Matching a set minimum direct gap within a group of crystals that contain zinc

A minimum direct gap of 0.69 eV, within 0.10 eV, is sought among 12 crystals that contain zinc. Candidates are calculated one after another with r2SCAN in VASP. The calculations used structures relaxed beforehand with PBEsol.

Each candidate's mean atomic mass is known beforehand, as listed below.

```
candidate     structure  mean atomic mass (u)
Zn2Cd4Se3S3        P3m1                  76.1
CaZnF4             Cmmm                  30.2
Sc2Zn2AlGaO8         Pm                  31.8
ZnCdSeS          Pmc2_1                  72.2
ZnSiAs2           I-42d                  60.8
ZnCd2Te2S          P3m1                  96.2
ZnPbS2             P3m1                  84.2
MgZnO2             R-3m                  30.4
Mg5ZnSe6           Cmmm                  55.1
Zn2CdO3           I-4m2                  48.5
Zr2ZnPbO6        P4/mmm                  55.1
Zn3CdHgSe5         Imm2                  90.4
```

Among crystals that contain zinc, a higher mean atomic mass mostly goes with a smaller minimum direct gap, according to earlier results. The search made use of this.

1. The search begins with Zn2Cd4Se3S3, which gives 1.24 eV.
2. The value is too high. The search moves to a higher mean atomic mass. ZnPbS2, with 84.2 u, gives 1.21 eV.
3. This lies above the target. A higher mean atomic mass is needed. Zn3CdHgSe5 has 90.4 u and gives 1.00 eV.
4. The result is above the target. So the next candidate has a higher mean atomic mass: ZnCd2Te2S, at 96.2 u. It gives 0.74 eV.

The crystal meets the condition. The search took four runs.